For Al2AsP (P3m1), the task is to locate the thickness of a film with (11-20) faces that gives a band gap of 2.44 eV, with a tolerance of 0.03 eV. The runs are done with HSE06@PBE in GPAW. The geometries entering these calculations come from an earlier relaxation with PBEsol. We cannot choose the setting freely, because runs are possible only at 3.9, 7.9, 11.8 and 15.7 Å.

The first run, at 11.8 Å, gives 2.29 eV. The result is too low, but from one point we cannot yet see the direction. A second run at 15.7 Å gives 2.26 eV. Since the last step took us the wrong way, we go to the other side, to 7.9 Å, and obtain 2.46 eV. This result is close enough to the target of 2.44 eV, and the search stops after three runs.

For reference, the runs described in this section are gathered below, listed in the order in which they were performed.

| thickness (Å) | band gap (eV) |
|---|---|
| 11.8 | 2.29 |
| 15.7 | 2.26 |
| 7.9 | 2.46 |